I want to know at what biaxial strain in the (100) plane the band gap of Cu2SiSe3 (Cc) comes to 5.832 eV, within 0.030 eV, and I determine this from LC-ωPBE calculations run in VASP. I did not relax the structures in this step. They had been relaxed with r2SCAN beforehand. I can run the calculation at 0, +1.5, +3 and +4.5 % and at no other setting.

The first run, at 0 %, gives 6.210 eV. The first run was at the end of the setting range, and its value was too high. With only one direction left, I moved to +1.5 %, which gave 6.037 eV. A linear estimate from the last two points puts the target near +3.3 %. I ran the closest setting, +3 %, and got 5.845 eV. This is close enough to the target of 5.832 eV, and the search ends after three runs.